Locating a crystal with a specified ionisation energy among films that contain tellurium

Which of the 11 films that contain tellurium has an ionisation energy of 5.79 eV, to within 0.04 eV? The ionisation energy is calculated for one candidate at a time with r2SCAN+rVV10 in VASP. All structures were first relaxed with PBEsol and then used unchanged in the calculations.

For reference, the table below lists the band gap of every candidate, taken from earlier calculations.

```
candidate        crystal structure                     film  band gap (eV)
HgTe(11-20)               wurtzite                   11.5 Å           0.86
Ge3TeSeS(010)                   Cm                    7.9 Å           0.90
BeTe(110)                        –  12 Å, Te at the surface           2.00
InTe(110)                     C2/m                    8.3 Å           0.63
PbTe(110)                rock salt                   13.7 Å           0.95
Ge4SnTe5(010)                   Cm                    4.2 Å           0.47
SnPbTeS(11-20)                 R3m                    4.3 Å           1.42
In2TeS(100)                 Pmn2_1                    6.3 Å           0.36
CdPbTeSe(11-20)                R3m                    4.3 Å           1.82
Pb4TeSe2S(100)              I4/mmm                   15.4 Å           0.54
MgCd2Te3(010)                 Imm2                    6.9 Å           2.14
```

Among films that contain tellurium, a larger band gap has mostly gone with a higher ionisation energy in earlier results. The search uses this to decide which candidate to try.

The first candidate is HgTe(11-20), with a calculated ionisation energy of 5.15 eV. Too low. The next choice is CdPbTeSe(11-20), whose band gap of 1.82 eV is larger, and it yields 5.26 eV. The result lies below the target. We therefore move to a larger band gap and try MgCd2Te3(010) (2.14 eV), which gives 5.79 eV. With 5.79 eV, MgCd2Te3(010) is within tolerance of the target. In total, three runs were needed.